Finding the biaxial strain in the (0001) plane that gives Si6Ge5C (P3m1) the volume per atom we want

At which biaxial strain in the (0001) plane does Si6Ge5C (P3m1) reach a volume per atom of 18.7 Å³, within 0.1 Å³? We answer that by running PBEsol calculations in GPAW 26.7.0. We can only run it at -3, -1.5, 0, +1.5 and +3 %, so those are the settings to pick from.

Starting at 0 %, we get 19.6 Å³. We know that stretching a crystal usually gives it more volume. With the current value too high, the sensible next step is -3 %, and that gives 18.7 Å³. This result meets the target within the tolerance, and with two runs made, we're finished.